# Controlling the strain normal to the plane of SnSeS (Cm) by biaxial strain in the (001) plane

For SnSeS (Cm), we seek the biaxial strain in the (001) plane at which the strain normal to the plane comes to −2.00 % within 0.20 %, using PBE+D3(BJ) calculations in CP2K. Calculations are available only at -1.6, -0.8, +0.8 and +1.6 %, so the answer must be chosen from these settings.

In the first run, at +0.8 %, the value obtained is −0.98 %. Because a crystal that is stretched in a plane usually gets thinner across it, a value that is too high calls for a move to +1.6 %. That setting gives −2.04 %. The target of −2.00 % is thereby reached within the tolerance, after two runs in total. Interpolation between the runs puts the exact value of −2.00 % at about +1.570 %.